Target: a Fermi velocity of 4.99 ×10⁵ m/s for PtTe2 (CdI2 type), within 0.01 ×10⁵ m/s. Setting: strain along [0001] under uniaxial stress. Method: rev-vdW-DF2 in CP2K. Calculations are available only at 0, +1, +2 and +3 %.

A first run at 0 % yields 5.25 ×10⁵ m/s. The search began at an end of the available settings. That result exceeds the target. The next candidate is +1 %, on the only side left. It yields 5.17 ×10⁵ m/s. A straight line through the last two points meets the target near +3.2 %. We take +3 %, the nearest setting, which gives 4.99 ×10⁵ m/s. The tolerance is met, and the search ends here.